**Control of mean nearest-neighbour distance in ZnCdSeS (P3m1) by strain along [0001] under uniaxial stress**

We determine the strain along [0001] under uniaxial stress at which the mean nearest-neighbour distance of ZnCdSeS (P3m1) reaches 2.4506 Å to within 0.0005 Å, using r2SCAN calculations in GPAW. Runs are available exclusively at -2.4, -1.6, -0.8 and 0 %, and no intermediate settings were examined.

Starting at 0 %, we obtain 2.4534 Å. The present value is too high. Because stretching a crystal usually moves its atoms apart, the appropriate next setting is −1.6 %, and this yields 2.4475 Å. A straight line through the last two runs reaches the target at approximately −0.76 %. The nearest available setting, −0.8 %, gives 2.4503 Å. The target is reproduced within the tolerance, and the search terminates at this point.